Which of 15 crystals that contain mercury has a Debye temperature of 143.0 K, within 7.0 K? I worked through them one at a time with SevenNet-0+D3(BJ) calculations in SevenNet 0.13.0. Here is the mean nearest-neighbour distance for each candidate, taken from earlier calculations:

| candidate | mean nearest-neighbour distance (Å) |
|---|---|
| Zn2CdHgTe2Se2 (Cmm2) | 2.5771 |
| Mg2HgSeS2 (Imm2) | 2.4851 |
| ZnHg2Se3 (C2) | 2.5182 |
| Mg2ZnCd2HgO6 (Cm) | 2.0391 |
| AlHgAsSe (R3m) | 2.4616 |
| Li2HgGeO4 (C222_1) | 1.8804 |
| CdHg4S5 (I-4m2) | 2.5592 |
| CdHg4Te5 (I-4m2) | 2.8347 |
| Cd2HgF6 (C2/m) | 2.3565 |
| MgCdHg2Te4 (Pc) | 2.8024 |
| HgSe (zinc blende) | 2.6786 |
| Be2HgSeS2 (Imm2) | 2.1911 |
| MgCd2HgTe4 (Pm) | 2.8001 |
| MgHg3O4 (Pm) | 2.1213 |
| MgCdHgO3 (Cm) | 2.0788 |

I chose the next candidate using a trend from earlier results: for crystals that contain mercury, a larger mean nearest-neighbour distance mostly means a lower Debye temperature. For CdHg4S5, my first candidate, the Debye temperature is 124.3 K. That is too low. The next candidate has a smaller mean nearest-neighbour distance. It is Mg2HgSeS2, at 2.4851 Å, and it gives 211.9 K. Fitting a straight line to the last two results, the target should be at a mean nearest-neighbour distance of roughly 2.5434 Å. The closest remaining candidate is ZnHg2Se3 (2.5182 Å), which gives 138.0 K. This is the one, and the search ends here.